To determine the biaxial strain in the (100) plane that gives Ti2Mo2CN (Imm2) a density of 7.00 g/cm³ (within 0.02 g/cm³), I performed calculations with PBEsol in VASP 6.6.1. The available data are limited to the settings -1.6, -0.8, 0, +0.8 and +1.6 %.

At 0 %, the starting point, the result is 7.09 g/cm³.

It is known that stretching a crystal usually lowers its density. With the current value too high, this points me towards +1.6 %, where the result is 6.93 g/cm³.

From the last two runs, a linear estimate puts the target at roughly +0.90 %. At +0.8 %, the nearest available setting, the result is 7.01 g/cm³.

With this result inside the tolerance, no further runs are needed. The search took three runs.